Search for the biaxial strain in the (100) plane that gives Mg3Cd2O5 (I4/mmm) a target mean nearest-neighbour distance

At which biaxial strain in the (100) plane does the mean nearest-neighbour distance of Mg3Cd2O5 (I4/mmm) come to 2.199 Å, within 0.002 Å? Calculations with vdW-DF-cx, run in SIESTA 5.4.2, are used to answer this. Only the settings -1.2, 0, +1.2 and +2.4 % can be used for runs.

The first run is made at 0 %. Result: 2.182 Å.

The value so far is too low. Since stretching a crystal usually moves its atoms apart, +1.2 % was run next. It gave 2.195 Å.

Progress was made in the right direction, but more is needed. A run at +2.4 % gives 2.206 Å.

No available setting satisfies the tolerance. +1.2 % and +2.4 % are neighbours whose results enclose 2.199 Å, but neither is close enough. +1.2 % is the closest, with 2.195 Å. Linear interpolation between them gives about +1.6 %.